The question is which of 8 crystals with the rutile structure that contain fluorine has a maximum zone-centre phonon frequency without LO shift of 721 cm⁻¹, within 5 cm⁻¹. The maximum zone-centre phonon frequency without LO shift is calculated for one candidate at a time, with PBEsol in Quantum ESPRESSO 7.5.

The mean atomic mass of all candidates is already available. It is listed below.

```json
[
  {"candidate": "CaF2", "mean atomic mass (u)": 26.02},
  {"candidate": "NiF2", "mean atomic mass (u)": 32.23},
  {"candidate": "BeF2", "mean atomic mass (u)": 15.67},
  {"candidate": "SnF2", "mean atomic mass (u)": 52.24},
  {"candidate": "ZnF2", "mean atomic mass (u)": 34.46},
  {"candidate": "PdF2", "mean atomic mass (u)": 48.14},
  {"candidate": "MgF2", "mean atomic mass (u)": 20.77},
  {"candidate": "CdF2", "mean atomic mass (u)": 50.14}
]
```

We use a rule from earlier results for crystals with the rutile structure that contain fluorine. In these crystals, the maximum zone-centre phonon frequency without LO shift mostly falls as the mean atomic mass rises. So a higher mean atomic mass points to a lower maximum zone-centre phonon frequency without LO shift.

1. The first candidate is NiF2. Its maximum zone-centre phonon frequency without LO shift comes out at 486 cm⁻¹.
2. The result is too low. The search moves to a lower mean atomic mass. The next candidate is BeF2, at 15.67 u. It yields 721 cm⁻¹.

This crystal meets the target within the tolerance. No further candidates are needed.